**Finding the wanted effective hole mass among crystals of four elements**

We search 10 crystals of four elements for an effective hole mass of 0.357 mₑ, with a tolerance of 0.040 mₑ. Candidates are calculated one by one using MVS in VASP 6.6.1. These calculations start from structures relaxed with r2SCAN.

For each candidate the minimum direct gap is already known from previous calculations, as shown below.

| candidate | structure | minimum direct gap (eV) |
|---|---|---|
| CaAlNO | Pmc2_1 | 3.125 |
| Si2GeSn3N8 | Cm | 2.009 |
| ScZnAsSe | R3m | 2.407 |
| Be2InCuS4 | I-42m | 2.570 |
| GaCu2BS4 | I-42m | 1.434 |
| Al2Cu2TeS3 | C2 | 1.874 |
| ScGaCu2S4 | I-42m | 1.602 |
| ZnInAsSe | R3m | 1.523 |
| GaTlCu2S4 | I-42m | 0.304 |
| GaAg2BiS4 | I-42m | 1.477 |

Among crystals of four elements, a larger minimum direct gap has mostly gone with a larger effective hole mass in earlier results. The search uses this to choose candidates.

First we calculate GaAg2BiS4: the effective hole mass is 0.637 mₑ.

The value is too high. GaCu2BS4, with a smaller minimum direct gap of 1.434 eV, comes next and gives 0.529 mₑ.

This is too high, so the next candidate has a smaller minimum direct gap: GaTlCu2S4, with 0.304 eV. It gives 0.300 mₑ.

The search ends without a match. Based on the results so far and the search rule, the wanted crystal should have a minimum direct gap between 0.304 eV and 1.434 eV, but none of the untried candidates falls in that range. The closest result came from GaTlCu2S4, with 0.300 mₑ.